# Minimum direct gap of CuInS2 (I-42d) as a function of pressure

This section determines the pressure at which the minimum direct gap of CuInS2 (I-42d) reaches 0.53 eV, within 0.01 eV. The question is answered by calculations with EV93 in VASP 6.6.1. The crystal structures used in these calculations had previously been relaxed with HSE06. Calculations can be performed only at the following settings: 0, 1.5, 3, 4.5 and 6 GPa.

At 6 GPa, the first run produces a value of 0.77 eV. Because the initial run employed an extreme setting and its result exceeded the target, the search can continue in one direction only. The setting 3 GPa is taken next and yields 0.66 eV. A straight line through the last two runs reaches the target at about -0.5 GPa. The nearest available setting is 0 GPa, which gives 0.53 eV. The value falls within the accepted tolerance, which brings the search to an end after three runs.

The complete set of runs is given in the table below, in chronological order.

```
pressure (GPa)  minimum direct gap (eV)
6                                  0.77
3                                  0.66
0                                  0.53
```